Calculations with r2SCAN in VASP 6.6.1 are used to determine the pressure at which the mean nearest-neighbour distance of WO3 (ReO3 type) comes to 1.882 Å, within a tolerance of 0.002 Å. For this question we are restricted to runs at 0, 5, 10 and 20 GPa.

Starting at 0 GPa, we obtain 1.904 Å. The result up to this point is too high. It is known that pressure usually brings the atoms closer together, so the setting has to be shifted accordingly, and with 10 GPa the calculation gives 1.881 Å. The result is close enough to the target value of 1.882 Å to fall within the tolerance, and the search is complete after two runs. If we interpolate between the calculated points, the value of exactly 1.882 Å corresponds to roughly 9.57 GPa.